# Crystals of space group P-4m2: locating a crystal by its longitudinal speed of sound

Question: which of 12 crystals of space group P-4m2 has a longitudinal speed of sound of 4.218 km/s, within 0.200 km/s? Longitudinal speed of sound was calculated one candidate at a time with PET-OMAD-S in UPET 0.3.1. The volume per atom of each candidate is known from earlier calculations:

<table>
<tr><th>candidate</th><th>volume per atom (Å³)</th></tr>
<tr><td>MgCd3Te4</td><td>34.02</td></tr>
<tr><td>Si7Ge8Sn</td><td>22.02</td></tr>
<tr><td>MgHgTe2</td><td>33.95</td></tr>
<tr><td>YScNi2Bi2</td><td>20.69</td></tr>
<tr><td>GaAl3N4</td><td>10.71</td></tr>
<tr><td>AlIn5P6</td><td>24.49</td></tr>
<tr><td>Ti2NiPtGe2</td><td>15.98</td></tr>
<tr><td>Al2AsN</td><td>15.69</td></tr>
<tr><td>AlIn3As4</td><td>26.81</td></tr>
<tr><td>Y3GaN4</td><td>16.00</td></tr>
<tr><td>Ga3AlAs4</td><td>22.78</td></tr>
<tr><td>Mg2TeSe</td><td>29.59</td></tr>
</table>

Earlier results for crystals of space group P-4m2 show that those with a larger volume per atom mostly have a lower longitudinal speed of sound. That guides the choice here.

1. MgCd3Te4 first: 3.221 km/s.
2. The result is too low. Mg2TeSe, whose volume per atom is 29.59 Å³ and so smaller, gives 3.846 km/s.
3. A straight line through the last two results puts the target at a volume per atom of about 26.95 Å³. The closest remaining candidate is AlIn3As4 (26.81 Å³), which gives 4.149 km/s.

This crystal meets the target within the tolerance. Total: three runs.